Problem: which of 12 crystals of space group R3m that contain phosphorus has a Debye temperature of 254.41 K, to within 8.00 K? We calculate the Debye temperature with PET-OMat-S in UPET, one candidate at a time. Previous calculations have already given the volume per atom of all candidates, summarised below.

| candidate | volume per atom (Å³) |
|---|---|
| In7As3P4 | 27.793 |
| AlGa3InP5 | 21.931 |
| Al3In2P5 | 22.953 |
| Ga7Sb6P | 28.668 |
| Al7As3P4 | 21.970 |
| GaIn2As2P5 | 23.952 |
| Ga4SbAsP2 | 23.771 |
| ZnAlPS | 20.527 |
| Ga7Sb2As2P3 | 24.182 |
| In5As2P3 | 27.698 |
| Ga7As3P4 | 22.084 |
| Al2PN | 15.209 |

For crystals of space group R3m that contain phosphorus, earlier results suggest a simple rule: a larger volume per atom usually means a lower Debye temperature. We let this rule steer the search.

The first calculation, for Ga4SbAsP2, gives 319.27 K.

That is too high, so the next candidate has a larger volume per atom: Ga7Sb2As2P3, with 24.182 Å³. It gives 313.05 K.

The value exceeds the target, so In5As2P3, with a larger volume per atom of 27.698 Å³, comes next and gives 266.61 K.

Fitting a straight line to the last two results points to a volume per atom of about 28.622 Å³. The nearest candidate left is Ga7Sb6P with 28.668 Å³, and we find 255.85 K.

This crystal matches the target of 254.41 K, and the search ends after four runs.